Among 10 crystals with the rock-salt structure, a crystal with a density of states near the Fermi level of 0.38 states/eV per atom, within 0.03 states/eV per atom, is sought. Calculations with AM05 in Quantum ESPRESSO are carried out for one candidate after another.

Below, the mean atomic mass, already known for every candidate, is listed.

```
candidate  mean atomic mass (u)
ScSe                         62
ZrN                          53
TaN                          97
HgO                         108
VC                           31
TaC                          96
BiTe                        168
ScN                          29
CdO                          64
BiSe                        144
```

For crystals with the rock-salt structure, earlier results indicate that the mean atomic mass and the density of states near the Fermi level mostly rise together. Candidates were therefore chosen on this basis.

1. The calculation for the first candidate, BiSe, yields 0.72 states/eV per atom.
2. The last value lies above the target. Moving to a lower mean atomic mass, TaC (96 u) is calculated, and 0.31 states/eV per atom is obtained.
3. A straight line through the last two results puts the target at a mean atomic mass of about 104 u. Of the remaining candidates, HgO comes closest with 108 u, and it gives 0.39 states/eV per atom.

The target of 0.38 states/eV per atom is matched within the tolerance by this crystal, and the search was closed after three runs.